ThAl2Au2 (P4/nmm): finding the biaxial strain in the (110) plane that gives the wanted strain normal to the plane

This page records a search for the biaxial strain in the (110) plane that brings the strain normal to the plane of ThAl2Au2 (P4/nmm) to -1.400 % (tolerance 0.200 %), using PBEsol in the unnamed code. I have -1.5, -0.75, +0.75 and +1.5 % to choose from when setting up runs, and nothing in between.

I began with -1.5 % and got 1.643 %. The result so far is too high. Since a crystal that is stretched in a plane usually gets thinner across it, I moved to +0.75 %, which gives -0.720 %. A straight line through the last two runs reaches the target at about +1.40 %. The nearest setting available is +1.5 %, which gives -1.430 %. The target of -1.400 % is met within the tolerance, and the search stops.